The aim is to identify, among 13 crystals of space group P-3m1, a crystal whose electronic permittivity is 2.33 within 0.20. Candidates are calculated sequentially with r2SCAN, using the unnamed plane-wave code. For each candidate, the band gap from earlier calculations is given in the following table.

```
candidate     band gap (eV)
Ca2CdO3               3.013
MgBe2P2               1.067
YIn2N3                1.365
Ag3IBr2               1.222
Y2O3                  4.687
K3I2Cl                4.456
K2TiF6                5.474
CaMg2S3               3.281
MgHfIn2O6             1.936
Ac2PH2Br              1.956
Ca2MgO3               4.596
Ac2AsH2Br             1.861
BaSrCa2Nb2O9          3.605
```

Within crystals of space group P-3m1, earlier results associate a larger band gap mostly with a lower electronic permittivity, which guides the choice.

The search begins with MgBe2P2, which gives 8.63. Since the value exceeds the target, the search moves to a larger band gap and takes K2TiF6 (5.474 eV). Its result is 2.24. With this result the target of 2.33 is met within the tolerance, and the search among the crystals ends here.